The question was at which pressure V3GeN (Cmcm) would have a change in volume per atom of -1.185 %, to within 0.200 %. Calculations with PBEsol in the unnamed code were used to answer it. The only settings at which runs could be carried out were 2.5, 5, 7.5 and 10 GPa.

The first run, at 5 GPa, gave -2.256 %.

The value was below the target. Since one run could not show the direction, a second run was made at 2.5 GPa, which gave -1.168 %.

This met the target of -1.185 % within the tolerance, so the search was complete.